**Finding the strain along [001] under uniaxial stress at which SrNbO3 (cubic perovskite) reaches a target density**

The task is to find the strain along [001] under uniaxial stress at which SrNbO3 (cubic perovskite) has a density of 5.882 g/cm³, to within 0.005 g/cm³. Calculations with PBEsol, performed in VASP 6.6.1, provide the answer. Calculations can be carried out only at the following settings: -3, -2, -1 and 0 %.

We begin at 0 % and obtain 5.850 g/cm³.
Because the current value is too low and stretching a crystal usually lowers its density, the setting is moved accordingly. The run at −1 % gives 5.884 g/cm³.
The result falls within the tolerance, and the search stops after two runs.
By interpolation, the setting giving exactly 5.882 g/cm³ is about −0.94 %.